### Tuning the mean nearest-neighbour distance of YSc2N3 (P-3m1) through the biaxial strain in the (0001) plane

For YSc2N3 (P-3m1), where does the mean nearest-neighbour distance hit 2.281 Å, to within 0.001 Å, as we vary the biaxial strain in the (0001) plane? We find out with PBE in VASP 6.6.1. Keep in mind, though, that runs are possible at -2.4, -1.6, -0.8 and 0 % and nowhere in between.

The first run is at 0 %, and it comes out at 2.311 Å. What we have so far is too high. Physics helps here: stretching a crystal usually moves its atoms apart. Following that, the next setting is −1.6 %, and it gives 2.291 Å. A straight line through the last two runs reaches the target at about −2.40 %. The nearest setting we can use is −2.4 %, and it gives 2.282 Å. So we have hit the target of 2.281 Å within the tolerance, and it took three runs in total.